This report tracks a search among 11 crystals that contain tellurium for a minimum direct gap of 1.18 eV within 0.06 eV, using r2SCAN in VASP 6.6.1, one candidate per run. The candidates and their known mean atomic masses are listed below.

| candidate | structure | mean atomic mass (u) |
|---|---|---|
| MoTeO6 | P4mm | 39.9 |
| MgIn4CdTe8 | F-43m | 115.5 |
| Mg4TeSeS2 | Cm | 46.0 |
| Ga2HgTe4 | I-4 | 121.5 |
| Zn3Cd2Te3Se2 | Cm | 96.2 |
| Cs2Te3 | Cmc2_1 | 129.7 |
| CdCu2SiTe4 | I-42m | 97.2 |
| Mg2Zn4Te3S3 | Cm | 65.8 |
| AlCdAgTe3 | Cm | 105.0 |
| KHgTe | C2/m | 122.4 |
| Ge3Sb2Te3S3 | Cm | 85.5 |

For crystals that contain tellurium, earlier results link a higher mean atomic mass mostly to a smaller minimum direct gap. The next candidate is chosen accordingly.

Starting with AlCdAgTe3, we obtain a minimum direct gap of 0.91 eV.

The result is below the target, so the next candidate has a lower mean atomic mass. Zn3Cd2Te3Se2, at 96.2 u, gives 1.20 eV.

This is the crystal that was looked for, and the search ends.